This workflow searches 15 point defects in crystals that contain tungsten for one whose substitution energy equals 3.01 eV to within 0.20 eV, calculating candidates one after another with rev-vdW-DF2 in Quantum ESPRESSO. The table below lists the change in volume per atom of each candidate, as known from earlier calculations.

```
candidate   crystal structure                                                                defect  change in volume (%)
WMoSeS3                   R3m  Br-doped, −1.5% biaxial strain in the (0001) plane, cell of 24 atoms                 0.703
TaWTeSe3                 P3m1                                            Sb-doped, cell of 24 atoms                 3.021
WMo3Te4S4                P3m1                                            Sb-doped, cell of 36 atoms                -0.462
TaWS4                   P-6m2                                            As-doped, cell of 24 atoms                 0.673
W2Mo2Te3S5               P3m1                                            As-doped, cell of 36 atoms                -0.912
W3MoSe8                 P-6m2                                            Sb-doped, cell of 36 atoms                 2.747
WMoSe4                  P-6m2  Bi-doped, +2.4% biaxial strain in the (0001) plane, cell of 24 atoms                 0.186
TaW3S8                   Pmm2                                            Bi-doped, cell of 24 atoms                 5.281
NbWMo2Se8               P-6m2                                            As-doped, cell of 36 atoms                -0.438
WMoTe4                  P-6m2                                             I-doped, cell of 24 atoms                -0.289
TaWTe2Se2                P3m1                                            Sb-doped, cell of 24 atoms                 0.520
CrWSe2S2                 P3m1                                            As-doped, cell of 24 atoms                -0.094
WTe2                 P6_3/mmc                                            Bi-doped, cell of 24 atoms                -0.163
NbWTe4                  P-6m2                                            Bi-doped, cell of 24 atoms                -0.090
TaWSe4                  P-6m2                                             P-doped, cell of 24 atoms                -0.515
```

Since, among point defects in crystals that contain tungsten, the substitution energy has mostly been higher where the change in volume per atom is larger, the workflow takes this into account when choosing the next candidate.

The first calculation, for Br-doped WMoSeS3, yields 1.14 eV.

With the last result too low, Sb-doped W3MoSe8 is chosen next for its larger change in volume per atom of 2.747 %. Its calculation gives 2.18 eV.

This is too low, so the next candidate should have a larger change in volume per atom. The choice is Sb-doped TaWTeSe3, whose change in volume per atom is 3.021 %, and it gives 3.07 eV.

This crystal is therefore the one the search was looking for, and the search ends after three runs.